Calculations with PBEsol in GPAW, done for one candidate at a time, are used to find which of 12 crystals of three elements has a mean nearest-neighbour distance of 2.4822 Å, within 0.0200 Å. For each candidate, the table gives the known mean atomic mass.

```
candidate  structure  mean atomic mass (u)
TaNbP2           P-6                 83.95
AgTeSe2       I4/mmm                 98.35
CoNi2Rh      Heusler                 69.81
Zn2SeS           R3m                 60.45
In2CuSn         C2/m                102.97
Ga2Cu3Ag3      P-6m2                 81.71
HfSiTe        P4/nmm                111.39
TaRh6Mo        P-6m2                111.80
InAsS2         P-6m2                 63.47
Zn5PbSe6        P3m1                 83.99
Fe2CoGe        F-43m                 60.81
TiWC             R3m                 81.24
```

For crystals of three elements, earlier results point to a trend: a higher mean atomic mass mostly comes with a larger mean nearest-neighbour distance. The choice of candidates follows it.

First comes TaRh6Mo, whose mean nearest-neighbour distance comes out as 2.6888 Å. The next candidate, AgTeSe2, has a lower mean atomic mass (98.35 u), as the last result was too high. It gives 2.8134 Å. With AgTeSe2, the result moved away from the target, so factors other than the mean atomic mass play a part. The search goes on. With the value above the target, CoNi2Rh is tried next for its lower mean atomic mass of 69.81 u. The result is 2.4671 Å. Since the result falls within the tolerance of the target, this crystal is the answer and the search ends.